Task: find the biaxial strain in the (010) plane at which the band gap of Al4SbAs3 (Cm) reaches 0.92 eV, within 0.03 eV. Calculations with PBEsol in VASP answer this. At 0, +1.5, +3 and +4.5 % a run is possible, and at no other setting.

A first calculation at +4.5 % returns 0.27 eV. Run one took an extreme setting and fell short. Settings on one side are all that is left. Trying +1.5 % gives 0.81 eV.

The last step went the right way but not far enough. Next comes 0 %, further on. It gives 0.92 eV. Here the search ends, since the result is within the tolerance.